Which of these 12 films with (11-20) faces has an electron affinity of 1.35 eV, to within 0.10 eV? We work through them one at a time with LDA in VASP 6.6.1. For each candidate, the band gap is known from earlier calculations and is given in the following table.

```
candidate              crystal structure                    film  band gap (eV)
Zn5Se2S3(11-20)                      R3m                   5.7 Å            2.3
NaNbO3(11-20)                        R3c                  10.8 Å            2.6
CaZrO3(11-20)                       P3m1                   5.3 Å            3.5
Pb2SeS(11-20)                        R3m                   6.3 Å            0.4
BaSrCuBrO2(11-20)                    R3m                   4.1 Å            1.6
SrHfN2(11-20)                       R-3m                   4.9 Å            0.2
Zn2CdTe3(11-20)                     P3m1                   6.5 Å            1.4
RbLaF4(11-20)                       R-3m                   6.2 Å            5.7
Al3GaAsP3(11-20)                     R3m                   7.8 Å            1.2
Al2Ga2In2SbAs5(11-20)                  –  8 Å, Sb at the surface            0.9
Ga3SbP2(11-20)                      P3m1                   7.9 Å            0.8
BeSnAs2(11-20)                       R3m                   3.9 Å            0.7
```

Earlier results for films with (11-20) faces show that those with a larger band gap mostly have a smaller electron affinity. We use this to guide the choice among the candidates.

For Zn2CdTe3(11-20), the first candidate, the electron affinity is 3.98 eV. To bring the value down we choose a larger band gap: RbLaF4(11-20) has 5.7 eV and gives 1.39 eV. The result lies within the tolerance, so this crystal is the one we wanted.